## Search among crystals that contain titanium for a specified value of the density of states near the Fermi level

Which of 12 crystals that contain titanium has a density of states near the Fermi level of 1.419 states/eV per atom, to within 0.040 states/eV per atom, is determined by calculating one candidate after another with PBE in CP2K 2026.2. Prior to these calculations, all structures had been relaxed with PBEsol.

The table below summarizes the mean atomic mass of each candidate, which does not need to be calculated.

| candidate | structure | mean atomic mass (u) |
|---|---|---|
| MgTi6AlC2 | P4/mmm | 36 |
| Zr2TiN3 | P-3m1 | 45 |
| Ti3Nb3Ga2 | Pmm2 | 70 |
| Ti3NbGe4 | Pmmm | 66 |
| TiTa | P3m1 | 114 |
| Ti2MoCN2 | P3m1 | 39 |
| TiNiIrRu | P4mm | 100 |
| Ti2W3 | C2/m | 129 |
| LaTi2PbO6 | R32 | 54 |
| TiNbSi2 | R-3m | 49 |
| Ti2Ta2NbCo5 | P4/mmm | 85 |
| TiC | rock salt | 30 |

Candidates were chosen with reference to earlier results for crystals that contain titanium, which show that a higher mean atomic mass mostly goes with a higher density of states near the Fermi level.

1. For Ti2MoCN2, the first candidate, the density of states near the Fermi level is calculated to be 0.453 states/eV per atom.
2. As the value falls short of the target, a candidate with a higher mean atomic mass is chosen, namely TiTa (114 u), which yields 1.427 states/eV per atom.

This is within the tolerance of the target, 1.419 states/eV per atom, and this crystal is therefore identified as the one sought. The search ended after two runs.